The task is to find, among 13 crystals that contain aluminium, one with a volume per atom of 18.88 Å³ ± 0.70 Å³. The candidates are calculated one after another with PBE in the unnamed plane-wave code. Known mean atomic masses of the candidates:

| candidate | mean atomic mass (u) |
|---|---|
| YAl2N3 (P6/mmm) | 30.8 |
| Ta5AlN6 (P4/mmm) | 84.6 |
| HfAl2N3 (P3m1) | 45.7 |
| Sc5Al11N16 (Cm) | 23.3 |
| AlO2 (Pn-3m) | 19.7 |
| Al5InAs6 (P3m1) | 58.3 |
| AlGaN (P4_2/mmc) | 36.9 |
| AlSn4 (P6/mmm) | 100.4 |
| Al3BSb4 (P-43m) | 72.3 |
| AlGa2P3 (P3m1) | 43.2 |
| Al2O3 (corundum) | 20.4 |
| Y2AlN3 (R-3m) | 41.1 |
| Ti4AlC3 (P6_3/mmc) | 31.8 |

The choice is guided by a trend seen in earlier results for crystals that contain aluminium: where the mean atomic mass is higher, the volume per atom is mostly larger.

1. The first candidate is Sc5Al11N16. Its volume per atom comes out as 11.78 Å³.
2. The result is below the target. The next candidate should have a higher mean atomic mass, and AlGa2P3 (mean atomic mass 43.2 u) gives 20.88 Å³.
3. A linear estimate places the target near a mean atomic mass of 38.8 u. The next candidate is AlGaN (36.9 u), the closest of those remaining, with a result of 19.23 Å³.

This matches the target of 18.88 Å³ within the tolerance. The crystal sought has been found.